**Locating a specified minimum direct gap among crystals that contain indium**

The task is to find which of 12 crystals that contain indium has a minimum direct gap of 2.112 eV, within 0.080 eV. The minimum direct gap is calculated for one candidate at a time with PBEsol in the unnamed code.

For each candidate, the formation energy is already known from earlier calculations:

```
candidate      structure  formation energy (eV/atom)
AlGaIn2O6          P-6m2                       -2.06
AlIn2P3             P3m1                       -0.31
ScInO3               R3c                       -2.59
Y3ScAl4In4N12       P3m1                       -0.87
ScInC3N6             R3c                       -0.37
InCuO2              R-3m                       -1.16
Al3GaInAs5           R3m                       -0.35
Sc3AlInN5             Cm                       -1.39
GaInO3          P6_3/mmc                       -1.79
GaInO3              Pnma                       -1.74
YV2InO8              I-4                       -2.55
In2Pb3O6          I4/mmm                       -1.15
```

Among crystals that contain indium, a higher formation energy mostly goes with a smaller minimum direct gap, according to earlier results. This guides the choice of candidates. The first run, for Y3ScAl4In4N12, yields a minimum direct gap of 1.687 eV. The result is too low, so the next candidate has a lower formation energy: Sc3AlInN5, with -1.39 eV/atom. It gives 1.425 eV. The rule of thumb fails for Sc3AlInN5, whose result is further from the target. Other factors besides formation energy play a part, and the search continues. Since the value is below the target, a crystal with a lower formation energy is chosen next. This is AlGaIn2O6, at -2.06 eV/atom, and it gives 2.124 eV. The value meets the target 2.112 eV within the tolerance, so this crystal is the result of the search.